### Finding the pressure that gives Mn2NiAuSb2 (R3m) the wanted density

Task: find the pressure at which the density of Mn2NiAuSb2 (R3m) reaches 9.11 g/cm³, within 0.03 g/cm³. Each trial is a PBEsol calculation in the unnamed code. The settings that can be run are 0, 2, 4, 6 and 8 GPa, and nothing in between.

At 0 GPa, the first run gives 8.96 g/cm³.

So far the result is too low, and it is known that pressure raises the density. The search therefore continues with 2 GPa and obtains 9.12 g/cm³.

That is close enough to 9.11 g/cm³ to lie within the tolerance, so the search stops after two runs.